### Screening of crystals that contain mercury by band gap

The task is to identify which of 9 crystals that contain mercury reaches a band gap of 1.16 eV within 0.03 eV. Calculations with M06-SX in VASP treat one candidate at a time. The crystal structures used in these calculations had previously been relaxed with HSE06. The following table gives the known mean atomic mass of every candidate.

| candidate | structure | mean atomic mass (u) |
|---|---|---|
| HgPb5Se2S4 | P-6m2 | 127 |
| Ag2HgSiTe3O | Cm | 105 |
| Ag2HgSiTeSe2O | Cm | 93 |
| Cd5HgSe2S4 | P3m1 | 87 |
| Ag2HgSiSe3O | Cm | 87 |
| Ag2HgSiTe2SeO | Cm | 99 |
| AlAuHg2S4 | I-42m | 94 |
| AlAgHg2S4 | I-42m | 83 |
| NaAlHg2S4 | I-42m | 72 |

For crystals that contain mercury, earlier results indicate that the mean atomic mass and the band gap mostly move in opposite directions: a higher mean atomic mass tends to accompany a smaller value of band gap. The choice of candidates follows this. Starting with AlAgHg2S4, the band gap is found to be 1.80 eV. Too high a value calls for a higher mean atomic mass, so Ag2HgSiTe3O (105 u) follows. It gives 1.16 eV. With this result the search for a crystal matching 1.16 eV is complete.